Which of 11 crystals of three elements reaches a density of 8.667 g/cm³? A deviation of up to 0.300 g/cm³ is accepted. The candidates are calculated one after the other, using PET-OMat-S in UPET.

The candidates and their known mean atomic masses are as follows.

| candidate | structure | mean atomic mass (u) |
|---|---|---|
| Al5Cu4Au | Cm | 59 |
| V2Cu2O7 | C2/m | 31 |
| SiGe3O8 | P2/m | 31 |
| Ir4SiGe | R-3m | 145 |
| Y3Te3N | P-62m | 95 |
| Nb2NiPt | P2/m | 110 |
| HfMoN2 | P-6 | 76 |
| VBC | P-6m2 | 25 |
| CoRhRu | P3m1 | 88 |
| ZnSn3S4 | Pm-3m | 69 |
| Ca3SiTe | P-6m2 | 55 |

Earlier results for crystals of three elements show a trend. Those with a higher mean atomic mass mostly have a higher density. This guides the choice of candidates.

Ir4SiGe is calculated first. It gives 15.377 g/cm³.

Too high. The next pick is HfMoN2, whose mean atomic mass is lower, at 76 u. It gives 10.799 g/cm³.

A linear estimate from the last two results gives a mean atomic mass of about 44 u. The closest remaining candidate is Ca3SiTe, with 55 u. Its result is 3.004 g/cm³.

A straight line through the last two results puts the target at a mean atomic mass of about 70 u. Among those left, ZnSn3S4 comes nearest, at 69 u. It gives 4.928 g/cm³.

Outcome: no crystal found. Range expected for the mean atomic mass: 69 u to 76 u. This range follows from the results so far and the search rule. No untried candidate lies within it. Closest result: 10.799 g/cm³, obtained for HfMoN2. Runs made in total: four runs.